Among 12 crystals that contain yttrium, one with a bulk modulus of 74 GPa (tolerance 5 GPa) is sought. Each candidate is calculated in turn with PET-OMAD-S in UPET.

Earlier calculations give the mean nearest-neighbour distance of each candidate:

```
candidate             mean nearest-neighbour distance (Å)
YNbO4 (C2/c)                                       1.9533
Y6AlPbC2 (P4/mmm)                                  2.6169
YScAl2N4 (C2/m)                                    2.1073
YNiBi (half-Heusler)                               2.7674
YVB4 (Pmmm)                                        1.9695
YSc4Al4InN10 (P-1)                                 2.1092
Y2InPdPb4 (P4/mmm)                                 3.1924
Y3Sc2InP6 (P3m1)                                   2.7137
Y4PS3 (Pm-3m)                                      2.7472
La3YSe4 (Pm-3m)                                    2.9725
YPbS2 (P4/mmm)                                     2.8404
Y2Al2GaN5 (R3m)                                    1.9751
```

Guide: for crystals that contain yttrium, earlier results show a lower bulk modulus mostly where the mean nearest-neighbour distance is larger.

1. For YVB4, tried first, the bulk modulus comes out at 193 GPa.
2. To come down, the search turns to a larger mean nearest-neighbour distance: La3YSe4 (mean nearest-neighbour distance 2.9725 Å) yields 64 GPa.
3. A linear estimate places the target near a mean nearest-neighbour distance of 2.8947 Å. Of the remaining candidates, YPbS2 (2.8404 Å) is closest and yields 75 GPa.

So this crystal is the one sought.